Using r2SCAN+rVV10 in VASP, the density of states near the Fermi level of 10 crystals of space group Imm2 is calculated one candidate at a time until one lies within 0.004 states/eV per atom of 0.201 states/eV per atom.

For each candidate, the volume per atom from earlier calculations is given in the table.

| candidate | volume per atom (Å³) |
|---|---|
| SnC3 | 10.56 |
| SiSn8C | 29.02 |
| GeSn2Pb2 | 34.85 |
| Si4Ge2SnC3 | 15.98 |
| Si2GeSn2 | 25.96 |
| ZrSi4Ge2C3 | 14.66 |
| HfSi4Ge2C3 | 14.55 |
| Si4Ge2PbC3 | 16.12 |
| Ga2InSbN2 | 16.93 |
| WMo3N2 | 12.06 |

Since earlier results for crystals of space group Imm2 mostly pair a larger volume per atom with a lower density of states near the Fermi level, the candidates are chosen accordingly.

Starting with Si4Ge2SnC3, the result is 0.145 states/eV per atom. This lies below the target. With its smaller volume per atom of 10.56 Å³, SnC3 is calculated next and gives 0.205 states/eV per atom. With a result inside the tolerance, this is the crystal sought, found after two runs.